# Finding the share of In replaced by Al at which InO (I4/mmm) reaches a wanted volume per atom

Using VASP with PBEsol, we search for the share of In replaced by Al at which the volume per atom of InO (I4/mmm) equals 18.029 Å³, allowing 0.300 Å³. Runs can be performed at 0, 25, 50, 75 and 100 %, but not at any intermediate setting.

A first run at 75 % gives 14.037 Å³. This is too low, and one run does not show which way to go, so we try 25 %, which gives 16.726 Å³. By a linear estimate the target lies near 1 %. The nearest setting we can use is 0 %, which gives 18.172 Å³. The result falls within the tolerance, and no further runs are needed.